**Finding the biaxial strain in the (001) plane at which SnPb2TeS2 (Immm) reaches a target mean nearest-neighbour distance**

At what biaxial strain in the (001) plane does SnPb2TeS2 (Immm) reach a mean nearest-neighbour distance of 2.9016 Å, within 0.0050 Å? Calculations with PBEsol in VASP 6.6.1 can answer that, as follows. Of all the settings one might want, only -4.5, -3, -1.5 and 0 % can actually be computed.

Starting at -3 %, the calculation gives 2.9158 Å. The value so far is too high. Since stretching a crystal usually moves its atoms apart, the next setting to try is -4.5 %, which gives 2.8903 Å. Between the neighbouring settings -4.5 % and -3 % the result passes through 2.9016 Å, but neither run lands within tolerance, so no setting qualifies. The nearest is -4.5 %, giving 2.8903 Å. A linear estimate between the two places the target near -3.8 %.